The aim is a lattice parameter c of 10.5595 Å for Zn5Te2Se2S (Cm), within 0.0200 Å, and the setting to vary is the share of Zn replaced by Cd. Each run is a Stillinger-Weber calculation in LAMMPS. For this question I work with the settings 0, 20, 60 and 80 % only, because those are the ones at which a run can be done.

To start, I take 0 % and get 10.0952 Å. Since the first run sat at the edge of the range and fell short, I can only move in one direction. I take 20 % and obtain 10.2103 Å.

From a straight line through the two latest points I estimate about 81 %. So I run at 80 %, the nearest setting available, and find 10.5723 Å. That is within the tolerance, so I stop here.